Which of these 13 crystals that contain gallium has a volume per atom of 12.5 Å³, within 0.4 Å³? We find out by running PBE in VASP on one candidate at a time. We already know the mean atomic mass of every candidate, so we list it here:

| candidate | structure | mean atomic mass (u) |
|---|---|---|
| Nd3MnGa10 | Pmmm | 84.6 |
| Ga2B3Sb2N3 | Cm | 45.7 |
| Sc2GaBi3 | P-6m2 | 131.1 |
| GaTl2Ni3 | P6_3/mmc | 109.1 |
| Nb2GaCoS2 | Pm | 63.1 |
| SmGa3Ag | I-4m2 | 93.5 |
| NdV16Ga12 | R3m | 61.9 |
| DyGa2Co3 | P6/mmm | 79.8 |
| Sm2Cr15Ga2C3 | R-3m | 57.1 |
| V17MnGa2Ge4 | Pmm2 | 56.3 |
| GaInP6O18 | P1 | 25.3 |
| AlGa3As3P | Cm | 61.5 |
| ScGaCu2O4 | P-31m | 38.2 |

Earlier results for crystals that contain gallium show that those with a higher mean atomic mass mostly have a larger volume per atom. We use that to pick which candidate to try. First up is SmGa3Ag. It comes out at 20.7 Å³. Since we're above the target, we try Ga2B3Sb2N3, with its lower mean atomic mass of 45.7 u. It gives 13.6 Å³. A straight line through the last two results puts the target at a mean atomic mass of about 38.3 u. Of the crystals left, ScGaCu2O4 comes nearest, at 38.2 u, and gives 12.3 Å³. So this is the crystal we are looking for, and we stop after three runs.